Calculations with MACE-MPA-0 in MACE are carried out on 11 crystals that contain hafnium, one at a time, to find one with a maximum zone-centre phonon frequency without LO shift of 119 cm⁻¹, within 20 cm⁻¹. The mean nearest-neighbour distance of each candidate is known from earlier calculations and is listed below.

| candidate | mean nearest-neighbour distance (Å) |
|---|---|
| Hf3SnS8 (P2) | 2.503 |
| HfCu (CsCl type) | 2.798 |
| HfTi3C2N2 (Pmmm) | 2.157 |
| HfV3Se8 (P1) | 2.554 |
| Hf5Al2C3 (R-3m) | 2.408 |
| ZrHfSiSnO8 (Pmmm) | 1.979 |
| Zr2HfSiO8 (Cmm2) | 1.943 |
| Hf2Si6GeC7 (P3m1) | 1.957 |
| SrSc2HfO6 (R32) | 2.053 |
| BaHfIn2O6 (P4/mmm) | 2.223 |
| HfCoB (P-62m) | 2.324 |

Earlier results for crystals that contain hafnium show that those with a larger mean nearest-neighbour distance mostly have a lower maximum zone-centre phonon frequency without LO shift. This relation is used to guide the choice of candidates.

The search begins with HfCoB. Its maximum zone-centre phonon frequency without LO shift is calculated to be 478 cm⁻¹. The value lies above the target. The search therefore moves to HfCu, whose mean nearest-neighbour distance of 2.798 Å is larger, and obtains 119 cm⁻¹. With this result the search is complete after two runs. The crystal matches 119 cm⁻¹ within the tolerance.